Question: at which strain along [001] under uniaxial stress does the band gap of SiGe (Pmma) reach 0.24 eV, within 0.01 eV? We answer this with rSCAN calculations in GPAW. We did not relax the structures again here. They had already been relaxed with PBE. Runs are only possible at 0, +1.2, +2.4 and +3.6 %.

Starting point: 0 %. This gives 0.53 eV. The opening run used one end of the settings. Its value is above what we want. Only the settings on one side can help now. With +2.4 %, the result is 0.35 eV. The last two runs suggest, by a straight line, a setting of about +3.9 %. The closest we can use is +3.6 %. It gives 0.24 eV. The result falls within the tolerance. The search is done, with three runs in total.